Which of 12 crystals that contain phosphorus has an elastic constant C12 of 101.1 GPa, within 3.0 GPa? The elastic constant C12 is calculated with PET-OMAD-S in UPET 0.3.1 for one candidate at a time.

For each candidate, earlier calculations give the volume per atom shown in the table.

```json
[
  {"candidate": "AlP (zinc blende)", "volume per atom (Å³)": 20.5},
  {"candidate": "In2PN (R3m)", "volume per atom (Å³)": 20.2},
  {"candidate": "Ga3SbP2 (I-4m2)", "volume per atom (Å³)": 22.6},
  {"candidate": "GaAlP2 (P-4m2)", "volume per atom (Å³)": 20.3},
  {"candidate": "Ti3Mo3P4C2 (P-3m1)", "volume per atom (Å³)": 13.0},
  {"candidate": "WP (I4_1md)", "volume per atom (Å³)": 14.3},
  {"candidate": "Nb6AlP (Pm-3)", "volume per atom (Å³)": 16.3},
  {"candidate": "AlBiAsP (P3m1)", "volume per atom (Å³)": 27.4},
  {"candidate": "Al2Ga4As3P3 (P3m1)", "volume per atom (Å³)": 21.5},
  {"candidate": "Ga3InBi3P (R3m)", "volume per atom (Å³)": 29.8},
  {"candidate": "Al6Sb2P3N (P3m1)", "volume per atom (Å³)": 21.1},
  {"candidate": "In6PN5 (P31m)", "volume per atom (Å³)": 16.9}
]
```

Among crystals that contain phosphorus, a larger volume per atom has mostly gone with a lower elastic constant C12 in earlier results, and this guides the search. For Ga3SbP2, the first candidate, the result is 28.0 GPa. Too low a result calls for a smaller volume per atom, and Nb6AlP, with 16.3 Å³, gives 98.7 GPa. Since this is within the tolerance of the target value, this crystal is the one that was looked for, found after two runs.